The aim is to locate the biaxial strain in the (0001) plane for which the volume per atom of ZrWN2 (P-6) comes to 11.39 Å³ within 0.03 Å³, using PBE in VASP. Runs are only possible at -3, -2, -1 and 0 %, so the answer has to come from one of those settings.

At 0 %, the first result is 11.87 Å³.

Because stretching a crystal usually gives it more volume, a result that is too high points toward -1 %. Running that setting gives 11.70 Å³.

A straight line through the last two runs reaches the target at about -2.8 %. The nearest available setting is -3 %, which gives 11.37 Å³.

The result is within the tolerance, which ends the search after three runs.